To find a crystal among 9 crystals of space group P6_3/mmc whose density equals 4.98 g/cm³ within 0.10 g/cm³, we calculated the density candidate by candidate using CHGNet 0.3.0 in the chgnet package. Each candidate's mean atomic mass was known beforehand and is given in the table below.

| candidate | mean atomic mass (u) |
|---|---|
| C | 12.0 |
| Ge | 72.6 |
| Cu3Sn | 77.3 |
| AlCuO2 | 30.6 |
| Ta4MnS8 | 79.6 |
| MgBrF | 41.1 |
| TiC | 29.9 |
| Li2SiPb | 62.3 |
| ScN | 29.5 |

Since earlier results for crystals of space group P6_3/mmc show that a higher density is mostly found where the mean atomic mass is higher, the search was directed accordingly.

The first candidate, Ta4MnS8, gives a density of 6.96 g/cm³.

The value exceeds the target, and we therefore selected MgBrF, whose mean atomic mass of 41.1 u is lower. Its calculation gives 2.94 g/cm³.

Going by a linear estimate through the last two results, the target lies at a mean atomic mass near 60.6 u. Among the remaining crystals, Li2SiPb is closest with 62.3 u, and it gives 4.82 g/cm³.

As the value lies below the target, the search continued with Ge, which has a higher mean atomic mass of 72.6 u and gives 5.05 g/cm³.

Its value matches the target of 4.98 g/cm³ within the tolerance, so this is the crystal that was sought.